## CuAgO4 (Imma): finding the strain along [010] under uniaxial stress that gives a chosen mean nearest-neighbour distance

The task is to find the strain along [010] under uniaxial stress that gives CuAgO4 (Imma) a mean nearest-neighbour distance of 1.9500 Å, to within 0.0005 Å. The mean nearest-neighbour distance is calculated with PBE in VASP. Runs are possible at -2, -1, 0, +1 and +2 % and at no other setting.

A first calculation at 0 % gives 1.9536 Å. The value so far is too high. It is known that stretching a crystal usually moves its atoms apart. The next setting is therefore -1 %, on the side this points to. It gives 1.9509 Å.

The target is still ahead. The next setting, -2 %, gives 1.9486 Å. The settings -2 % and -1 % are neighbours in the list of those available. The target of 1.9500 Å lies between their results. Neither result falls within the tolerance. The closer of the two is -1 %, with 1.9509 Å. A straight line between the two results reaches the target at about -1.4 %.

The table below lists all runs described above in the order in which they were made.

| strain (%) | mean nearest-neighbour distance (Å) |
|---|---|
| 0 | 1.9536 |
| -1 | 1.9509 |
| -2 | 1.9486 |